LaCo2B2 (I4/mmm): finding the strain along [001] under uniaxial stress that gives a chosen density

At what strain along [001] under uniaxial stress does the density of LaCo2B2 (I4/mmm) reach 7.159 g/cm³, within 0.008 g/cm³? Calculations with PBEsol in VASP answer this question. Only the settings 0, +1, +2 and +3 % can be computed.

A first calculation at 0 % gives 7.219 g/cm³.

At this stage the value is too high. Because stretching a crystal usually lowers its density, the search moves to +1 %. The result is 7.177 g/cm³.

The direction was right, but the step was too short. At +2 %, further along, the value is 7.136 g/cm³.

The results for +1 % and +2 % enclose the target of 7.159 g/cm³. These two settings are adjacent among those available. Neither is close enough to the target. The better of the pair is +1 %, at 7.177 g/cm³. A straight line through both results crosses the target at roughly +1.4 %.